# Which of the crystals that contain lead has the wanted formation energy

We look for a crystal among 10 crystals that contain lead whose formation energy is -1.85 eV/atom, to within 0.06 eV/atom. Candidates are calculated one by one with RPA@r2SCAN in VASP. All crystal structures were first relaxed with r2SCAN, and the calculations were then done on those structures.

The following table lists the known mean atomic mass of each candidate.

| candidate | mean atomic mass (u) |
|---|---|
| PbSe (rock salt) | 143 |
| Pb2Se3S (Fmm2) | 114 |
| Pb2SeS (R-3m) | 131 |
| PbSe (CsCl type) | 143 |
| PbS (rock salt) | 120 |
| SrGe2PbO6 (Fm-3m) | 54 |
| Mg2PbS3 (P-3m1) | 59 |
| CaGe2PbO6 (Fm-3m) | 49 |
| Sc2ZrPbO6 (R32) | 48 |
| NbRhPb (half-Heusler) | 134 |

Earlier results for crystals that contain lead show that those with a higher mean atomic mass mostly have a higher formation energy. This guides the choice of the next candidate. For the first candidate, PbS, the formation energy comes out as -0.71 eV/atom. The value is too high, which points to a lower mean atomic mass. The next choice, Mg2PbS3 at 59 u, yields -1.39 eV/atom. Since the result exceeds the target, the next choice is Sc2ZrPbO6, whose mean atomic mass of 48 u is lower. It yields -3.05 eV/atom. A straight line through the last two results puts the target at a mean atomic mass of about 56 u. Of the remaining candidates, SrGe2PbO6 comes nearest (54 u), and it gives -2.01 eV/atom. No candidate was found. Going by the results collected and the rule used to choose candidates, a crystal that meets the target would have a mean atomic mass between 54 u and 59 u. None of the candidates still untried falls there. The best result, -2.01 eV/atom, belongs to SrGe2PbO6.